For Zn2TeSe (P-4m2), we want to find the pressure at which the lattice parameter a comes to 4.1216 Å, within 0.0040 Å. We answer this with calculations using Stillinger-Weber in LAMMPS. Before we look for an answer, keep in mind that calculations can only be run at a fixed set of settings, namely 0, 2, 4 and 6 GPa.

As a starting point we choose 0 GPa, and the calculation gives 4.1527 Å.

The value so far is too high. We know that pressure usually shortens the lattice parameters, so the next setting should lie on the side this points to. We try 2 GPa, which gives 4.1228 Å.

This is close enough to the target of 4.1216 Å, so the search ends after two runs.